We now ask at which pressure the effective hole mass of Ta3VO10 (Pm) reaches 2.148 mₑ, to within 0.020 mₑ, and we answer this with calculations using PBEsol in Quantum ESPRESSO. Here the choice is limited: a run can be performed at 0, 5, 10, 15 and 20 GPa, and at no other setting.

Our first run is made at 0 GPa and returns 3.343 mₑ. A value that is too high at an end of the range tells us which way to go, since settings exist on one side only. The next step is 5 GPa, and this run gives 2.641 mₑ. If we draw a straight line through the last two results, it meets the target at roughly 8.5 GPa. We therefore run at 10 GPa, the closest setting available, and obtain 2.522 mₑ.

A straight line through the last two runs reaches the target at about 25.7 GPa. The nearest available setting is 20 GPa, which gives 2.105 mₑ. We know now that the target lies between the values at 10 GPa and 20 GPa. A run at 15 GPa, in between, gives 2.156 mₑ. Since this is within the tolerance of the target, the search ends at this point.